**Finding the biaxial strain in the (001) plane at which GaAs (zinc blende) has the wanted band gap**

At which biaxial strain in the (001) plane does GaAs (zinc blende) reach a band gap of 0.51 eV, within 0.01 eV? We settle this with PBEsol calculations done in SIESTA. We can run the calculation at -3, -2, -1 and 0 %, but not at settings between these values.

The first run, at 0 %, gives 0.37 eV.

The first run already used the setting at the end of the range, and its value came out too low. Only settings on one side remain, so the next run used -1 %, which gave 0.42 eV.

From a linear estimate through the last two points, the target lies near -2.8 %. We ran the closest available setting, -3 %, and obtained 0.51 eV.

The value is within the tolerance, and we stopped the search at this point, after three runs in total.